**Setting the density of Hf3TiO8 (Immm) through the choice of biaxial strain in the (001) plane**

For Hf3TiO8 (Immm), the biaxial strain in the (001) plane giving a density of 8.209 g/cm³ within 0.020 g/cm³ is located with PBEsol calculations in VASP 6.6.1. The accessible settings are limited to 0, +0.75, +1.5 and +2.25 %.

The calculation at +1.5 % comes first and gives 8.112 g/cm³. The current value is too low, and stretching a crystal usually lowers its density. Accordingly, 0 % is tried next and yields 8.314 g/cm³.

From a straight line through the last two results, the target lies at about +0.78 %. We run at +0.75 %, the nearest setting available, and obtain 8.212 g/cm³. This lies within tolerance, so the search stops after three runs.

Below, each run is listed in the order in which it was carried out.

```
strain (%)	density (g/cm³)
1.5	8.112
0	8.314
0.75	8.212
```